## Tuning the mean nearest-neighbour distance of ThB12 (Fm-3m) through the biaxial strain in the (111) plane

The question is at which biaxial strain in the (111) plane the mean nearest-neighbour distance of ThB12 (Fm-3m) reaches 1.845 Å, to within 0.002 Å. Calculations with the unnamed plane-wave code at the r2SCAN level are used to answer it. Calculations are, however, available only at -1.2, 0, +1.2 and +2.4 %, so the answer must be drawn from these settings alone.

The calculation at +2.4 % returns 1.857 Å. 0 % is the setting taken next. The reasoning is straightforward: the value is at present too high, and stretching a crystal usually moves its atoms apart. At 0 % the calculation gives 1.831 Å. Drawing a straight line through the two most recent results, one expects the target at roughly +1.3 %. At +1.2 %, the nearest available setting, the value is 1.844 Å. The target of 1.845 Å is thereby met to within the tolerance, and the search stops here.